Picking a crystal from the crystals of three elements by its density

I am searching 11 crystals of three elements for a density of 6.48 g/cm³, within 0.30 g/cm³, calculating one candidate at a time with AM05 in VASP 6.6.1.

For each candidate I already have the mean atomic mass:

```
candidate         mean atomic mass (u)
NbMnP2 (P-3m1)                      52
WMoN2 (P4/mmm)                      77
Al5PtW2 (P4/mmm)                    87
FeRuSi4 (P4/mmm)                    45
Cu5AuSn6 (P-3m1)                   102
TaWMo (P3m1)                       154
AlCuIr (P3m1)                       94
Al3GaRu2 (C2)                       59
NiRuSi4 (P4/mmm)                    45
LiAlTe2 (I-42d)                     72
TaNbSe8 (P422)                      91
```

From what I have seen before for crystals of three elements, the mean atomic mass and the density tend to rise together. I pick candidates on that basis.

The first candidate is Cu5AuSn6, and its density comes out as 8.97 g/cm³.

The result is above the target, so I picked WMoN2, with a lower mean atomic mass of 77 u. Result: 12.94 g/cm³.

WMoN2 went the wrong way, contrary to the rule of thumb. Clearly the mean atomic mass is not the only factor. To bring the value down I chose FeRuSi4, whose mean atomic mass of 45 u is lower. Its result is 5.49 g/cm³.

The linear estimate from the last two results is a mean atomic mass of about 49 u. The closest remaining candidate is NbMnP2, at 52 u, which gives 6.34 g/cm³.

This is within tolerance, so the search ends here after four runs.